# Search for the biaxial strain in the (001) plane at which AlGa3In2As6 (Cm) reaches a given in-plane stress

For AlGa3In2As6 (Cm), the biaxial strain in the (001) plane is varied until the in-plane stress comes to 2.24 GPa within 0.30 GPa. Runs use UPET with PET-OMAD-S. The available settings are -2.4, -1.2, +1.2 and +2.4 %. Runs at other settings are not possible.

Starting at -2.4 %, the result is -3.52 GPa. So far the value is too low. Given that more stretching needs more tensile stress, -1.2 % is run next and produces -1.69 GPa. Drawing a straight line through the last two runs puts the target at about +1.4 %. The run at +1.2 %, nearest to it, gives 1.51 GPa. Since the last step fell short, the next run goes on to +2.4 % and gives 2.92 GPa. Neither of the neighbouring settings +1.2 % and +2.4 % gives a result within the tolerance, although 2.24 GPa lies between their results. The nearer result is that of +2.4 %, 2.92 GPa. The target would be reached at about +1.8 % on a straight line between them.